We seek the biaxial strain in the (111) plane at which ReTeS (F-43m) has a density of 8.460 g/cm³ (tolerance 0.020 g/cm³). The density is calculated with r2SCAN, using the unnamed code. The runs are restricted to 0, +1, +2 and +3 %, and no other settings are available.

The first run, at 0 %, gives 8.825 g/cm³. So far the result is too high, and stretching a crystal usually lowers its density. This points to +2 %, where we obtain 8.585 g/cm³.

A linear estimate from the last two runs puts the target near +3.0 %. We take the closest setting, +3 %, and obtain 8.466 g/cm³. That is close enough to the target, so we stop here.